## Search among crystals of the CdI2 type for a given density

The aim was to find which of 13 crystals of the CdI2 type had a density of 5.195 g/cm³, within 0.200 g/cm³. The density was calculated with PBE+rVV10L in VASP, one candidate at a time.

For all candidates, the mean atomic mass had been known in advance:

```
candidate  mean atomic mass (u)
MgBr2                        61
HfSe2                       112
TiSe2                        69
SnS2                         61
RhTe2                       119
MgCl2                        32
MgI2                         93
PtSe2                       118
MoSe2                        85
HfTe2                       145
SnSe2                        92
ZrSe2                        83
Nb2C                         66
```

In earlier results for crystals of the CdI2 type, those with a higher mean atomic mass had mostly shown a higher density. The candidates were selected on this basis.

First, SnSe2 was calculated, giving 5.737 g/cm³. The value lay above the target. MoSe2, with a lower mean atomic mass of 85 u, was calculated next and gave 6.763 g/cm³. With MoSe2, the result went the wrong way despite the rule of thumb, which showed that the mean atomic mass alone did not settle the matter. The search was continued. A result that high called for a lower mean atomic mass. The next candidate, MgBr2, with a mean atomic mass of 61 u, gave 3.713 g/cm³. From the last two results, a straight line gave a mean atomic mass of roughly 73 u for the target. TiSe2, with 69 u, was nearest among those left and gave 5.248 g/cm³. This crystal met the tolerance, and the search stopped after four runs.